A crystal with a Fermi velocity of 6.05 ×10⁵ m/s, within 0.20 ×10⁵ m/s, is sought among 9 crystals of the CdI2 type. One candidate at a time is calculated with r2SCAN+rVV10 in VASP 6.6.1. The crystal structures had been relaxed beforehand with a different method, rev-vdW-DF2. For all candidates, the mean atomic mass is known in advance, as listed below.

```
candidate,mean atomic mass (u)
CoTe2,104.7
MoTe2,117.0
FeCl2,42.2
RhTe2,119.4
FeI2,103.2
CuBr2,74.5
WS2,82.7
FeBr2,71.9
IrTe2,149.1
```

Among crystals of the CdI2 type, a higher mean atomic mass mostly goes with a higher Fermi velocity. This is known from earlier results. We use it to choose the next candidate. Starting with CuBr2, the result is 1.78 ×10⁵ m/s. Since the value is too low, IrTe2 is taken next for its higher mean atomic mass of 149.1 u. The result is 5.95 ×10⁵ m/s. This crystal meets the target within the tolerance. The search is complete.